We search for the thickness of a film with (001) faces that gives ScAs (rock salt) a work function of 4.559 eV within 0.004 eV. The work function is calculated with LDA in CP2K 2026.2. The crystal structures had been relaxed beforehand with a different method, r2SCAN. Only the settings 8.1, 10.8, 13.5 and 16.2 Å are available for calculation.

The search starts at 16.2 Å, which gives 4.595 eV. At the starting setting, which lies at one end of the range, the value came out too high. All remaining candidates lie on one side of this setting. Of these, 13.5 Å was run next. Its result is 4.565 eV. The target has not yet been reached in this direction. The next run is at 8.1 Å and gives 4.412 eV. The runs at 8.1 Å and 13.5 Å lie on either side of the target. The next run, at 10.8 Å, gives 4.556 eV. This is within the tolerance. The search is complete.